What pressure gives Al3Cu2Ru5 (P2/m) the wanted density

Target for Al3Cu2Ru5 (P2/m): a density of 9.76 g/cm³, within 0.04 g/cm³. I vary the pressure and calculate each setting with PBEsol in VASP 6.6.1. I can only run the calculations at 0, 5, 10, 15 and 20 GPa.

Run 1, at 0 GPa, gives 9.19 g/cm³. The value so far is too low. Since pressure raises the density, I moved to 10 GPa, which gives 9.56 g/cm³. A straight line through the last two runs reaches the target at about 15.4 GPa. The nearest available setting is 15 GPa, which gives 9.73 g/cm³. This is close enough to 9.76 g/cm³, and the search ends.